For NiPtGe2 (P2_1/m) we seek the biaxial strain in the (001) plane that brings its density to 11.13 g/cm³, allowing a tolerance of 0.01 g/cm³. The calculations are run with PBEsol in VASP. The settings at which a run can be made are -1.5, -0.75, 0, +0.75 and +1.5 %, and none besides.

The first run, at 0 %, gives 11.27 g/cm³. As the current value is too high and stretching a crystal usually lowers its density, the search moves to +1.5 %. This gives 11.13 g/cm³. This lies within the tolerance, so we are finished after two runs.